This brief searches 10 crystals of space group Cm for one whose maximum zone-centre phonon frequency without LO shift is 715.1 cm⁻¹, to within 20.0 cm⁻¹. Each candidate is calculated in turn with SevenNet-0, using SevenNet.

The mean nearest-neighbour distance of each candidate is known from earlier calculations and is listed below.

```
candidate   mean nearest-neighbour distance (Å)
AlIn5As3N3                                2.234
MnCoB                                     2.090
Si7Ge4C                                   2.248
HfTa5Si3C3                                2.274
NbW4Mo2                                   2.728
Y2Sc3InN6                                 2.286
Ba3ZrAl2O8                                2.075
Sc3FeBC3                                  1.889
CaMg2CdTe4                                2.852
Al3GaS6                                   2.308
```

Among crystals of space group Cm, a larger mean nearest-neighbour distance mostly goes with a lower maximum zone-centre phonon frequency without LO shift, according to earlier results. The search uses this to choose the next candidate.

First in line is HfTa5Si3C3, with a calculated value of 629.9 cm⁻¹. The result lies below the target. The next candidate therefore has a smaller mean nearest-neighbour distance: AlIn5As3N3, at 2.234 Å, which gives 554.4 cm⁻¹. The rule of thumb did not hold for AlIn5As3N3, whose result lies further from the target. The mean nearest-neighbour distance alone does not decide the outcome, and the search continues. To bring the value up, the search moves to a smaller mean nearest-neighbour distance. With 2.075 Å, Ba3ZrAl2O8 is chosen, and it gives 717.8 cm⁻¹. This is the crystal that was sought, and no further candidates need to be checked.